### Tuning the biaxial strain in the (001) plane to reach a chosen electronic permittivity in BiSbO4 (C2/c)

Here is the question. At which biaxial strain in the (001) plane does the electronic permittivity of BiSbO4 (C2/c) reach 5.552, within 0.005? We answer it with PBEsol calculations in VASP. The catch is that runs exist for -1, 0, +1 and +2 % and for nothing in between.

First try: 0 %. That gives 5.579.

The value is above the target. We do not yet know the direction, so the next run is at +1 %. That gives 5.614.

The last two runs define a straight line. That line reaches the target around -0.8 %. So we go to -1 %, which gives 5.550.

That result falls inside the tolerance. The search ends here, with three runs in total.

All the runs are collected in the table that follows. The order is the order in which they were made.

| strain (%) | electronic relative permittivity |
|---|---|
| 0 | 5.579 |
| 1 | 5.614 |
| -1 | 5.550 |